Below, 13 crystals with the antifluorite structure are examined one at a time until one has a minimum optical phonon frequency within 8 cm⁻¹ of 231 cm⁻¹. Each minimum optical phonon frequency is calculated with PBE in CP2K 2026.2. Each candidate's mean atomic mass is known in advance and appears in the table below.

| candidate | mean atomic mass (u) |
|---|---|
| Co2P | 49.6 |
| Al2Pd | 53.5 |
| Rh2P | 78.9 |
| Al2Ru | 51.7 |
| Ag2Pb | 141.0 |
| Ni2Si | 48.5 |
| Li2Se | 31.0 |
| Hg2Pt | 198.8 |
| Al2Pb | 87.1 |
| Co2Si | 48.7 |
| Pd2Si | 80.3 |
| Ir2P | 138.5 |
| Pt2Si | 139.4 |

In earlier results for crystals with the antifluorite structure, the minimum optical phonon frequency was mostly lower when the mean atomic mass was higher. The next candidate is chosen with this in mind.

The search begins with Al2Ru, and the result is 253 cm⁻¹. The value is too high, which points to a higher mean atomic mass. The next choice, Pd2Si at 80.3 u, yields 183 cm⁻¹. The last two results, joined by a straight line, suggest a mean atomic mass of about 60.7 u. Among those left, Al2Pd (53.5 u) is closest. The result is 232 cm⁻¹. That matches the target of 231 cm⁻¹, so this crystal is the one sought.